## Finding the biaxial strain in the (001) plane that gives TiNbAl5Cu (P4/mmm) its target density

We want the biaxial strain in the (001) plane at which the density of TiNbAl5Cu (P4/mmm) comes to 4.65 g/cm³, give or take 0.01 g/cm³, and we are finding it with PBEsol in VASP. Only -2, -1, 0, +1 and +2 % are open to us as settings for the runs.

Starting from 0 %, we get 4.59 g/cm³.

Our current value is too low, and stretching a crystal usually lowers its density. That tells us which side to search, so the next setting was -2 %, giving 4.72 g/cm³.

Following a straight line through the last two runs, the target should be near -0.9 %. At -1 %, the nearest setting available, we get 4.66 g/cm³.

That result falls inside the tolerance, which completes the search.